Which of 13 crystals that contain lanthanum has a formation energy of −2.212 eV/atom, within 0.100 eV/atom? The formation energy is calculated for one candidate at a time, with PBE in VASP.

The volume per atom of each candidate is known from earlier calculations and is listed in the following table.

| candidate | structure | volume per atom (Å³) |
|---|---|---|
| NaLaHf2O6 | Fm-3m | 13.8 |
| LaCoAsO | P4/nmm | 17.4 |
| RbLaAl2Ge2 | Pmm2 | 26.6 |
| La2Zn3Fe2Bi | Cmcm | 21.5 |
| LaTiSbO6 | P312 | 13.9 |
| La2Al3Ru | R-3m | 21.0 |
| LaYSc2O6 | P-3m1 | 14.5 |
| LaNbO4 | P2_1/c | 14.4 |
| LaAlRu | Imma | 20.2 |
| LaVB2 | Pnma | 15.7 |
| LaO | rock salt | 17.2 |
| LaTaN2F2 | Cmc2_1 | 15.0 |
| La3Sn | Cu3Au type | 32.1 |

Earlier results for crystals that contain lanthanum show that those with a larger volume per atom mostly have a higher formation energy. This guides the choice of the next candidate.

1. The first candidate is LaCoAsO, and its formation energy comes out as −1.881 eV/atom.
2. The result exceeds the target. The next candidate therefore has a smaller volume per atom: LaVB2 (15.7 Å³), which gives −0.054 eV/atom.
3. The result for LaVB2 moved away from the target, against the rule of thumb, so the volume per atom is not all that counts. The search continues. Since the value lies above the target, NaLaHf2O6 follows, with its smaller volume per atom of 13.8 Å³. It yields −3.193 eV/atom.
4. The last two results indicate, by a linear estimate, a volume per atom of roughly 14.4 Å³. Among those left, LaNbO4 with 14.4 Å³ is nearest, and its result is −3.072 eV/atom.
5. The result falls short of the target. The next candidate therefore has a larger volume per atom: LaTaN2F2 (15.0 Å³), which gives −2.173 eV/atom.

This agrees with the target of −2.212 eV/atom within the tolerance, which identifies the crystal sought after five runs.